The question is which of 10 crystals of the Cu3Au type that contain palladium has a linear thermal expansion coefficient at 300 K of 12.39 ×10⁻⁶/K, within 0.10 ×10⁻⁶/K. The linear thermal expansion coefficient at 300 K is calculated with PET-OMAD-S in UPET, one candidate after the other. The table lists the shear modulus of each candidate from earlier calculations.

```
candidate  shear modulus (GPa)
CuPd3                       48
TiPd3                       97
Ag3Pd                       41
AuPd3                       40
YPd3                        57
Pd3Ir                       94
PdIr3                      164
Pd3Ru                       99
Au3Pd                       33
AgPd3                       43
```

Earlier results for crystals of the Cu3Au type that contain palladium show that those with a higher shear modulus mostly have a smaller linear thermal expansion coefficient at 300 K. This guides the choice.

We start with Ag3Pd. It gives 16.66 ×10⁻⁶/K. Above the target, so we move to a higher shear modulus. Pd3Ru has 99 GPa and gives 11.28 ×10⁻⁶/K. Linear estimate: a shear modulus of about 87 GPa. Nearest remaining candidate: Pd3Ir (94 GPa). Result: 10.26 ×10⁻⁶/K. Pd3Ir goes the wrong way. The shear modulus alone does not decide the result. We continue. A lower shear modulus is needed after this low result, and CuPd3, at 48 GPa, is calculated next, giving 12.39 ×10⁻⁶/K. This is the one that was looked for. The search stops after four runs.